Which of 12 elemental crystals has an elastic constant C11 of 237.3 GPa, within 20.0 GPa? We calculate the elastic constant C11 for one candidate at a time with PBE in the unnamed plane-wave code. For each candidate, the mean nearest-neighbour distance is known from earlier calculations. The table shows these values.

```
candidate  structure  mean nearest-neighbour distance (Å)
Sr               bcc                                4.119
Co             Fd-3m                                2.435
Pd               hcp                                2.767
Sn           diamond                                2.882
C            diamond                                1.547
Sr               fcc                                4.261
Ir               fcc                                2.738
Fe               bcc                                2.453
As              R-3m                                2.550
Rh               hcp                                2.698
Mo               bcc                                2.738
Si          P6_3/mmc                                2.364
```

For elemental crystals, earlier results link the two properties. Those with a larger mean nearest-neighbour distance mostly have a lower elastic constant C11. The next candidate is chosen on this basis. We start with Ir. It gives 586.0 GPa. This is too high. So a crystal with a larger mean nearest-neighbour distance is next: Sr (bcc), with 4.119 Å. It gives 14.0 GPa. This falls short. The next candidate, Sn, has a smaller mean nearest-neighbour distance of 2.882 Å. Its result is 55.1 GPa. This is too low. So a crystal with a smaller mean nearest-neighbour distance is next: Pd, with 2.767 Å. It gives 226.4 GPa. This crystal meets the target of 237.3 GPa. The search ends here.